The aim is to find the strain along [0001] under uniaxial stress at which ZnTe (P6_3mc) has a volume per atom of 28.455 Å³, to within 0.020 Å³. Calculations use PET-MAD-S 1.6 in UPET 0.3.1. Runs are possible only at -1, -0.5, 0, +0.5 and +1 %, so the answer is limited to these settings.

A first run at 0 % yields 28.515 Å³.

Setting −1 % is tried next and gives 28.371 Å³. The choice follows from the last result being too high, since stretching a crystal usually gives it more volume.

Drawing a straight line through the last two points gives about −0.42 %. The nearest setting we can use, −0.5 %, yields 28.449 Å³.

That meets the target of 28.455 Å³ within the tolerance. The search ends after three runs.